### Longitudinal speed of sound screening of crystals that contain zinc against a target value

The aim is to find which of 11 crystals that contain zinc has a longitudinal speed of sound of 4.85 km/s, to within 0.06 km/s. The longitudinal speed of sound is calculated for one candidate at a time with PBEsol in the unnamed plane-wave code.

Earlier calculations give the following values of mean nearest-neighbour distance for the candidates.

```
candidate,structure,mean nearest-neighbour distance (Å)
Y3Zn2Pd,P4/mmm,3.0128
Mg2ZnCdSe4,I-42m,2.5013
ZnCd3O4,Pm-3m,2.3041
Zn5Te2Se2S,R3m,2.4540
ZnCdC2N4,P-3m1,1.4901
Zn5CdTe5S,P3m1,2.5696
ZnCuS2,P-4m2,2.2548
Zn2Cd4Te3S3,C2,2.5074
Mn2ZnS3,Immm,2.4863
MgZnCd2S4,Pm,2.4060
ZnCdO2,R3m,2.0119
```

Previous results show a tendency, within crystals that contain zinc, for a larger mean nearest-neighbour distance to go with a lower longitudinal speed of sound. This informs the order in which candidates are examined.

The search starts with Zn5Te2Se2S, which gives 4.21 km/s. The value falls short of the target, so the next candidate should have a smaller mean nearest-neighbour distance. ZnCdO2, at 2.0119 Å, gives 4.86 km/s. The result is within tolerance of the target, which identifies this as the crystal sought.